This search looked for the pressure that gave Cu2ZnSnSe4 (I-42m) a lattice parameter a of 5.58 Å, within 0.01 Å. The lattice parameter a was calculated with MACE-MPA-0, using MACE. Because runs were possible at 0, 2, 4, 6 and 8 GPa only, the search was restricted to this set of settings.

I started at 4 GPa, which gave 5.63 Å. At this point the value was too high. From physics, pressure usually shortens the lattice parameters. Following this, 6 GPa was run next and gave 5.58 Å. As this was close enough to 5.58 Å, the search was finished.